Among 12 crystals that contain cobalt, I look for one with a density of 7.535 g/cm³, allowing 0.300 g/cm³ either way. Each candidate is calculated separately with PBEsol in GPAW.

For every candidate I already know the mean atomic mass, as the following table shows.

```json
[
  {"candidate": "CoCu", "structure": "Fd-3m", "mean atomic mass (u)": 61.24},
  {"candidate": "LaTaCoAu", "structure": "Amm2", "mean atomic mass (u)": 143.94},
  {"candidate": "CoRu", "structure": "CsCl type", "mean atomic mass (u)": 80.00},
  {"candidate": "Co3Mo3SiGe2", "structure": "P-6", "mean atomic mass (u)": 70.89},
  {"candidate": "MnCoNiPt", "structure": "Pmmm", "mean atomic mass (u)": 91.91},
  {"candidate": "CoPdSi2", "structure": "P4/mmm", "mean atomic mass (u)": 55.38},
  {"candidate": "CoWSi", "structure": "Pnma", "mean atomic mass (u)": 90.29},
  {"candidate": "CoCu", "structure": "Imma", "mean atomic mass (u)": 61.24},
  {"candidate": "CoMoSi4", "structure": "Cmmm", "mean atomic mass (u)": 44.54},
  {"candidate": "CoNi2", "structure": "CdI2 type", "mean atomic mass (u)": 58.77},
  {"candidate": "CoPdO2", "structure": "R-3m", "mean atomic mass (u)": 49.34},
  {"candidate": "CoF2", "structure": "P4_2/mnm", "mean atomic mass (u)": 32.31}
]
```

Within crystals that contain cobalt, the earlier data show that a higher mean atomic mass usually means a higher density. This guides which crystal I look at next.

My first calculation is for CoWSi, and it gives 12.144 g/cm³. The result lies above the target. Next I take CoF2, with a lower mean atomic mass of 32.31 u, and obtain 4.697 g/cm³. From the last two results, a straight line suggests a mean atomic mass near 54.41 u. I take CoPdSi2, the nearest of those left at 55.38 u, and obtain 7.564 g/cm³. This candidate is the one I wanted, found after three runs.